The aim is to find the biaxial strain in the (100) plane that brings the density of TaInSe2S2 (Pm) to 6.10 g/cm³ within 0.01 g/cm³, using PET-MAD-S 1.6+D3(BJ) calculations performed in UPET. The available runs are restricted to the settings -0.5, 0, +0.5 and +1 %.

The search starts at +1 %, where the result is 6.03 g/cm³. The last value was too low. Because stretching a crystal usually lowers its density, the search continued at 0 %, where the value is 6.10 g/cm³. This meets the target within the tolerance, and the search is concluded.